Which of the crystals of space group Cmmm has the wanted maximum atomic spin moment?

Which of 14 crystals of space group Cmmm has a maximum atomic spin moment of 1.15 μB, to within 0.10 μB? We calculate the maximum atomic spin moment for one candidate at a time, using PBEsol in CP2K. The table below lists, for each candidate, the density of states near the Fermi level obtained in earlier calculations.

| candidate | DOS within 0.2 eV of the Fermi level (states/eV per atom) |
|---|---|
| HfVSe4 | 0.64 |
| VSnO4 | 0.21 |
| Fe2PdPt | 0.66 |
| Mn2AlB2 | 0.48 |
| Fe3Ni2Pt | 0.59 |
| CrPbO4 | 0.36 |
| AlFe2B2 | 0.36 |
| Co2Ni5Pt | 1.40 |
| VPbO4 | 0.24 |
| Fe2NiPt | 0.61 |
| VSnS4 | 0.39 |
| Mn4AlGaB4 | 0.54 |
| Mn2Ni5Pt | 0.91 |
| Fe3Ni | 0.95 |

Earlier results for crystals of space group Cmmm show that those with a higher density of states near the Fermi level mostly have a larger maximum atomic spin moment, and we use this to guide the choice among the candidates. First we calculate Mn2Ni5Pt and obtain a maximum atomic spin moment of 3.44 μB. The value lies above the target, so the next candidate should have a lower density of states near the Fermi level. We take VSnO4, with 0.21 states/eV per atom, and obtain 1.12 μB. With this result the search ends, since the crystal matches the target of 1.15 μB.